The aim is to find which of 12 crystals that contain zirconium has a mean nearest-neighbour distance of 2.80 Å to within 0.03 Å. Candidates are taken one at a time and calculated with LDA in VASP. We start from the known mean atomic mass of each candidate, listed here.

| candidate | structure | mean atomic mass (u) |
|---|---|---|
| Zr6HfTaSi8 | Pm | 70.7 |
| BaCaZr2O6 | Amm2 | 45.6 |
| ZrNi2Sb | Heusler | 82.6 |
| ZrRu | CsCl type | 96.1 |
| SrCaZrTiO6 | I-4 | 36.3 |
| ZrHfTaN3 | P3m1 | 82.1 |
| ZrWO5 | I4mm | 50.7 |
| Ba2ZrPbO6 | Fm-3m | 66.9 |
| Ba2ZrPdO6 | Fm-3m | 56.8 |
| Zr2TiO6 | Immm | 36.3 |
| ZrHfTi2O8 | Pm | 41.1 |
| Sr2ZrO4 | I4/mmm | 47.2 |

Among crystals that contain zirconium, a higher mean atomic mass mostly goes with a larger mean nearest-neighbour distance, according to earlier results. This guided which candidate to try next.

Our first candidate, ZrHfTi2O8, gives a mean nearest-neighbour distance of 1.87 Å. To bring the value up, we take ZrRu, which has a higher mean atomic mass (96.1 u). This gives 2.78 Å. Since this crystal meets the target, we stop here.